We sought the pressure at which the lattice parameter a of Rb12IBr10Cl (C2/m) reaches 18.120 Å, within 0.050 Å, using r2SCAN calculations in VASP. Only the settings 0, 1.5, 3 and 4.5 GPa are accessible in the present set of runs.

At 0 GPa, the initial calculation yields 18.545 Å. At this stage the result was too high. It is known that pressure usually shortens the lattice parameters, so 1.5 GPa was chosen next, giving 18.089 Å. The result agrees with the target of 18.120 Å within the tolerance, so the search stopped here.